The task is to find, among 12 crystals of space group P4mm, a crystal whose mean nearest-neighbour distance is 2.00 Å to within 0.03 Å. I run PBEsol calculations in Quantum ESPRESSO for one candidate after another. The mean atomic mass of each candidate is already known and is listed below.

| candidate | mean atomic mass (u) |
|---|---|
| Fe5Co6CuPt2 | 77.61 |
| SrHfSb2Se2 | 111.26 |
| MnFeCo3Ni3 | 57.96 |
| MgTiO3 | 24.03 |
| ZrHfPb2O6 | 78.01 |
| Al3NiCuIr | 65.90 |
| TaNbCo3Ru3 | 94.23 |
| SrCaTi2O6 | 31.94 |
| PbTiO3 | 60.61 |
| Sr2H2BrCl | 48.77 |
| YScIn2N4 | 52.44 |
| ScFeO3 | 29.76 |

Among crystals of space group P4mm, a higher mean atomic mass mostly goes with a larger mean nearest-neighbour distance, as earlier results show. This tells me which candidate to try.

My first calculation is for TaNbCo3Ru3, and it gives 2.58 Å. That is too high, so I turn to a crystal with a lower mean atomic mass: Sr2H2BrCl, whose mean atomic mass is 48.77 u. It gives 2.67 Å. The rule of thumb fails for Sr2H2BrCl: its result lies further from the target. So the mean atomic mass is only part of the picture, and I keep searching. Since the value is too high, I choose a crystal with a lower mean atomic mass, namely MgTiO3 at 24.03 u. Its result is 1.88 Å. If I draw a straight line through the last two results, the target falls at a mean atomic mass of about 27.79 u. The closest remaining candidate is ScFeO3, at 29.76 u, and it yields 1.92 Å. A straight line through the last two results puts the target at a mean atomic mass of about 41.22 u. Of the crystals left, SrCaTi2O6 comes nearest, with 31.94 u, and it gives 2.02 Å. This crystal meets the requirement, so no further candidates need to be checked.